Target for ScTaMo2 (P2/m): volume per atom of 17.81 Å³, tolerance 0.03 Å³. The setting varied is biaxial strain in the (001) plane. Calculations use PBE in VASP 6.6.1. Only -2, -1, 0, +1 and +2 % are open for calculation.

The first calculation, at −1 %, returns 17.34 Å³.
Current result: too low. Because stretching a crystal usually gives it more volume, 0 % is the setting to try next. The run gives 17.50 Å³.
The last two runs put the target at about +1.9 % on a straight line. The closest setting, +2 %, gives 17.81 Å³.
This result is close enough to 17.81 Å³, and the search ends.